## A target longitudinal speed of sound among crystals of the Cu3Au type

Question: which of 9 crystals of the Cu3Au type has a longitudinal speed of sound of 3.85 km/s, within 0.10 km/s? The longitudinal speed of sound is calculated with LDA in VASP, one candidate at a time.

Each candidate's volume per atom, taken from earlier calculations:

| candidate | volume per atom (Å³) |
|---|---|
| Ti3Hg | 16.445 |
| AlCo3 | 10.382 |
| TiZn3 | 13.835 |
| InAg3 | 17.108 |
| YIn3 | 23.007 |
| Fe3Au | 12.262 |
| VZn3 | 12.886 |
| Mn3Fe | 9.960 |
| Fe3Ag | 11.989 |

Since a larger volume per atom has mostly meant a lower longitudinal speed of sound for crystals of the Cu3Au type in earlier results, the next candidate is picked by its volume per atom.

First candidate: Mn3Fe, with a longitudinal speed of sound of 7.77 km/s.

The result is too high. Next comes YIn3, whose volume per atom is larger (23.007 Å³). It gives 3.80 km/s.

The result meets the target of 3.85 km/s, which ends the search with this crystal.